This section follows a search for the pressure that brings the density of La4NiPdO8 (C2/m) to 6.96 g/cm³, with a tolerance of 0.02 g/cm³, based on PBE runs in the unnamed code. Runs are available at 0, 1.5, 3 and 4.5 GPa and at no other settings, which means the setting in question can only be one of these.

Starting at 4.5 GPa, the calculation gives 7.08 g/cm³. It is known that pressure raises the density. With the current value too high, this pointed the search toward 3 GPa, and the run there gave 6.97 g/cm³. The result is within the tolerance of the target, which concludes the search.